The question here is at which biaxial strain in the (001) plane the c-axis Drude plasma energy of Cu (fcc) reaches 9.207 eV, to within 0.007 eV. We answer it with r2SCAN calculations in the unnamed code. Any answer must be taken from the settings that can actually be run, which are -1.6, -0.8, +0.8 and +1.6 %.

The search begins with a run at −1.6 %, giving 9.338 eV. With the first run at the end of the available range and its result too high, the search can only move one way. Next is −0.8 %, which gives 9.316 eV. The last step went the right way but not far enough, so the next run is at +1.6 %, further on. It gives 9.207 eV. That is close enough to the target of 9.207 eV, and the search stops after three runs.